# Finding a crystal of the desired minimum direct gap among crystals of three elements

The search covered 13 crystals of three elements, and the aim was a minimum direct gap of 2.904 eV, within 0.200 eV. The minimum direct gap was obtained for each candidate in turn with r2SCAN in VASP. The crystal structures had been relaxed beforehand with PBEsol.

The table below lists the mean atomic mass of the candidates, which was known before the search began.

```
candidate,structure,mean atomic mass (u)
CdTeO4,Pmn2_1,50.7
InAlN2,R3m,42.5
Gd2SeO,R-3m,102.4
LaTaO4,P2/c,64.0
Cd2TeSe,P3m1,107.8
HfTi3O8,I-42m,37.5
KFeSe2,C2/c,63.2
ZnAl2O4,spinel,26.2
CdBi2O6,P-31m,69.6
Sr2NCl,R-3m,56.2
AgBiF4,Cmmm,65.5
ZrSi3O8,Cmmm,25.3
CaCO3,R-3c,20.0
```

Previous results had indicated that, among crystals of three elements, a higher mean atomic mass usually meant a smaller minimum direct gap, and candidates were chosen with this in view.

1. Starting with CdTeO4, the calculation gave 1.760 eV.
2. The value lay below the target. The next candidate therefore had a lower mean atomic mass: HfTi3O8, with 37.5 u, which gave 2.981 eV.

This crystal matched the target, and the search was complete after two runs.